The question here is which of 9 crystals of space group C2 has a minimum direct gap of 0.55 eV, to within 0.10 eV. I calculated the minimum direct gap of the candidates one after another with r2SCAN, using GPAW. The following table gives the previously calculated formation energy for each candidate.

| candidate | formation energy (eV/atom) |
|---|---|
| Ti2GeO6 | -2.6844 |
| SnC3O8 | -1.0866 |
| Nb2Pb3O8 | -2.1558 |
| Ge2Se3S | -0.3407 |
| Cd4Hg2Te4SeS | -0.4769 |
| V2Pb3O8 | -2.0537 |
| TiSn3Se2S6 | -0.6891 |
| Ge2SnO6 | -1.6555 |
| Ta2Pb3O8 | -2.1829 |

Within crystals of space group C2, earlier calculations show that the minimum direct gap mostly moves against the formation energy, such that a higher formation energy means a smaller minimum direct gap. The search followed this trend.

1. My first calculation was for V2Pb3O8, giving 3.13 eV.
2. That is too high. Moving to a higher formation energy, I calculated Cd4Hg2Te4SeS, whose formation energy is -0.4769 eV/atom, and found 0.51 eV.

The crystal thus meets the criterion, and the search was complete after two runs.